Among 10 crystals that contain zinc, I searched for one with a band gap of 2.959 eV, to within 0.100 eV, calculating candidates one by one with G0W0@PBE in VASP. The geometries come from an earlier relaxation with PBEsol.

Each candidate is listed with its mean atomic mass, known beforehand.

| candidate | structure | mean atomic mass (u) |
|---|---|---|
| ZnCdGe2O6 | R3 | 42 |
| Ca3ZnO4 | Pm-3m | 31 |
| NaZnAs | P4/nmm | 54 |
| Zn3HgSe2S2 | P3m1 | 77 |
| MgHf2ZnO6 | R3 | 54 |
| Zn2TeS | P-4m2 | 73 |
| ZnS | P6_3mc | 49 |
| ZnSiN2 | R3m | 30 |
| SrZnPF | P4/nmm | 51 |
| ZnHgSeS | Pmm2 | 94 |

I rely on a trend seen in earlier results for crystals that contain zinc: those with a higher mean atomic mass mostly have a smaller band gap. I start with ZnS, which gives 3.379 eV. To bring the value down I go to a higher mean atomic mass: NaZnAs at 54 u gives 1.078 eV. Going by a straight line through the last two results, the target lies near a mean atomic mass of 50 u. The closest remaining candidate is SrZnPF, at 51 u, which gives 1.728 eV. This entry ends the search. Judging by the computed values and the rule I followed, the target crystal would need a mean atomic mass from 49 u to 51 u. I could not find an untried candidate within those bounds. Of all results, ZnS's 3.379 eV was the closest.